Which of 9 crystals of space group P2/m has a minimum direct gap of 3.75 eV, within 0.02 eV? To answer this, candidates are calculated one after another with PBE in Quantum ESPRESSO.

Values of formation energy from earlier calculations are collected for all candidates in the following table.

```
candidate  formation energy (eV/atom)
ZrHf3O8                        −3.438
ZrHfTi2O8                      −3.052
ZrGe3O8                        −1.963
YSc2InN4                       −1.270
Y4AsClO4                       −2.996
Y4PClO4                        −3.022
MgCdB4C4                        0.039
TaVO5                          −2.451
AlGaCu2O4                      −1.661
```

For crystals of space group P2/m, earlier results show that a higher formation energy mostly goes with a smaller minimum direct gap, and the choice of candidates followed this trend. We start with Y4AsClO4, which gives a minimum direct gap of 1.26 eV. Because this is too low, we move to a lower formation energy and calculate ZrHf3O8, whose formation energy is −3.438 eV/atom. This gives 3.74 eV. This crystal meets the target within the tolerance, which ended the search after two runs.